Looking for the biaxial strain in the (001) plane that gives HfTiO4 (C2/m) a volume per atom of 12.36 Å³ (within 0.02 Å³). Using PET-OMAD-S in UPET. Settings are limited to -1.6, -0.8, 0, +0.8 and +1.6 %. Other values cannot be run.

First calculation at 0 % gives 12.54 Å³. So far the value is too high. We know that stretching a crystal usually gives it more volume. That points to -1.6 %, which gives 12.35 Å³. Close enough to 12.36 Å³. Search done after two runs. Between the runs, 12.36 Å³ is reached at about -1.516 % by interpolation.